Which of these 9 crystals that contain oxygen has an electronic permittivity of 6.637, within 0.090? The electronic permittivity is calculated for one candidate at a time with PBEsol in VASP 6.6.1.

We have the band gap for all candidates from earlier calculations. They are listed here.

```
candidate  structure  band gap (eV)
HfTiPb2O6       I4/m            2.1
LuTaO4            Pc            3.5
TiSnPb2O6       Imm2            2.6
HfTiO4          Pmmn            2.2
Hf3GeO8        P-43m            4.4
ScGa2BiO6         R3            3.0
Ca2AuBrO2       R-3m            2.8
Sc4ZnCdO8      F-43m            3.0
BaSrHf2O6       Imm2            3.9
```

Earlier results for crystals that contain oxygen show that those with a larger band gap mostly have a lower electronic permittivity. We use this to choose the next candidate.

The search opens with BaSrHf2O6, whose electronic permittivity is 4.586. The last result sits below the target. Next comes TiSnPb2O6, with its smaller band gap of 2.6 eV, and it gives 6.626. This crystal meets the target, and we stop.